Calculations with r2SCAN+D3(BJ) in VASP are used to find the biaxial strain in the (001) plane at which WTe2 (Pmn2_1) has a density of 9.74 g/cm³, within 0.02 g/cm³. No settings other than -3.6, -2.4, -1.2 and 0 % can be used for runs.

A first run is made at 0 % and gives 9.32 g/cm³. The value obtained so far is too low. Since stretching a crystal usually lowers its density, -2.4 % was run next, and 9.59 g/cm³ was obtained. From a straight line through the two most recent results, the target is expected near -3.7 %. At -3.6 %, the closest available setting, 9.75 g/cm³ is obtained. The result is close enough to 9.74 g/cm³, so the search is ended. In total, three runs were made.